I looked for a crystal among 12 crystals of space group C222 that contain silicon with a transverse speed of sound of 3.441 km/s, give or take 0.050 km/s. Each candidate was calculated in turn with PET-OMat-S in UPET 0.3.1. For each candidate, the volume per atom from earlier calculations is as follows.

```
candidate   volume per atom (Å³)
NbW2Si6                     14.0
Hf3VSi8                     15.4
ZrTiNb2Si8                  15.1
HfTa2Si6                    15.2
W2MoSi6                     13.6
Si11Ge                      15.6
Ti2VMoSi8                   13.6
Cr2WSi6                     12.5
TaVSi4                      13.8
ZrHfTi2Si8                  15.4
Zr2CrSi6                    15.1
Hf2TiSi6                    15.6
```

Earlier results for crystals of space group C222 that contain silicon show that those with a larger volume per atom mostly have a lower transverse speed of sound. I used this to guide the choice. I started with TaVSi4, which gives 4.331 km/s. That is too high, so next is a crystal with a larger volume per atom: Hf2TiSi6, with 15.6 Å³. It gives 3.462 km/s. That matches the target of 3.441 km/s within the tolerance, so this crystal is the one, found after two runs.